This memo describes a search for the pressure at which GeTeO4 (Cmmm) has a band gap of 0.28 eV, with a tolerance of 0.01 eV. The calculations use PBE+SOC in VASP 6.6.1. The crystal structures used here had previously been relaxed with PBEsol. Only the following settings can be evaluated: 0, 5, 10, 15 and 20 GPa.

The starting point is 0 GPa. The result there is 0.47 eV. The first run used the setting at one end of the available range, and its result was too high. Only settings on one side therefore remain, and the next run uses 10 GPa. It gives 0.34 eV. The linear estimate based on the last two runs is approximately 14.6 GPa. The closest setting that can be used is 15 GPa, and it yields 0.28 eV. The search ends at 15 GPa, where the value is 0.28 eV, within the tolerance of the target.